We go through 8 films with (11-20) faces one at a time, computing the ionisation energy with PBE in GPAW, until one lands within 0.080 eV of 4.767 eV.

The table lists the band gap of every candidate, taken from earlier calculations.

```
candidate	crystal structure	film	band gap (eV)
Ga3As2P(11-20)	P3m1	3.9 Å	1.7
SiGe2Sn(11-20)	R3m	8.4 Å, H-capped	0.9
CdPbSeS(11-20)	R3m	6.2 Å	2.0
CsMgCl3(11-20)	P6_3/mmc	7.5 Å	4.8
AlGa2SbP2(11-20)	P3m1	4.1 Å	1.8
CsRbI2(11-20)	R-3m	10.8 Å	3.4
In3AsP2(11-20)	P3m1	8.5 Å	1.1
NaYF4(11-20)	R-3m	3.9 Å	6.6
```

The choice follows a trend from earlier results: in films with (11-20) faces, the band gap and ionisation energy mostly rise together, so a larger band gap points to a higher ionisation energy. The calculation for CsMgCl3(11-20), our first pick, gives 6.775 eV. Since the value is too high, we try Ga3As2P(11-20), which has a smaller band gap (1.7 eV). Result: 5.372 eV. We need a lower value and turn to SiGe2Sn(11-20), with a smaller band gap of 0.9 eV. It returns 4.583 eV. A straight line through the last two results puts the target at a band gap of about 1.1 eV. Of the candidates left, In3AsP2(11-20) comes nearest (1.1 eV) and gives 5.116 eV. The search stops here after four runs. The results so far and the search rule put the wanted band gap between 0.9 eV and 1.1 eV, but none of the untried candidates falls in that range. The closest result is 4.583 eV for SiGe2Sn(11-20).